Question: what strain along [001] under uniaxial stress gives WBi2O6 (Aea2) a volume per atom of 14.61 Å³, within 0.02 Å³? Runs at several settings with SevenNet-0 in SevenNet 0.13.0 answer it. The available settings are -1.6, -0.8, 0, +0.8 and +1.6 %. Runs at other values are not possible.

Starting at 0 %, the value comes out as 14.51 Å³.
Current value: too low. Because stretching a crystal usually gives it more volume, the search moves toward +0.8 %. Result: 14.60 Å³.
This is within the tolerance, so the search stops here.